This entry determines, by calculations with GLLB-SC in GPAW 26.7.0, the biaxial strain in the (001) plane that brings the minimum direct gap of Ga2O3 (C2/m) to 4.2 eV within 0.1 eV. The crystal structures had previously been relaxed with PBEsol. Calculations are available at the following settings only: 0, +1.5, +3 and +4.5 %.

At 0 %, the starting point, the result is 4.6 eV.

At the extreme setting used first, the value was too high. This leaves only the settings on one side to be tried. The run at +3 % gives 3.9 eV.

Linear estimation from the last two runs suggests +1.7 %. Taking the nearest available setting, +1.5 %, one obtains 4.3 eV.

That result lies within the tolerance, and the search is complete.